# Searching crystals of space group Amm2 that contain aluminium for a given volume per atom

Take 14 crystals of space group Amm2 that contain aluminium. We're looking for a volume per atom of 15.961 Å³, to within 0.700 Å³. We compute one candidate at a time, with MACE-MPA-0 in MACE 0.3.16. What we know going in is the mean atomic mass of every candidate:

```
candidate      mean atomic mass (u)
Zr3HfAl12                        48
Al3InAsP3                        45
Ba3LaTaAl3O12                    50
Zr4MnAl7                         51
AlGa3Sb3As                       85
Zr2AlIn2CdNi4                    79
TiNbAl4                          41
Al2In6Te7S                      104
Sr3LaTaAl3O12                    43
ScNbAl2Sb2                       73
Al4SbAs3                         57
TiAl4Mo                          42
Zr2AlTlO6                        51
Ca3LaTaAl3O12                    36
```

For crystals of space group Amm2 that contain aluminium, a higher mean atomic mass mostly goes with a larger volume per atom. That is what earlier results show. So it guides our choice. First candidate: Zr2AlTlO6. Result: 18.786 Å³. That's above the target. We go for a lower mean atomic mass: TiAl4Mo, with 42 u. Result: 15.388 Å³. This crystal fits. The search ends here.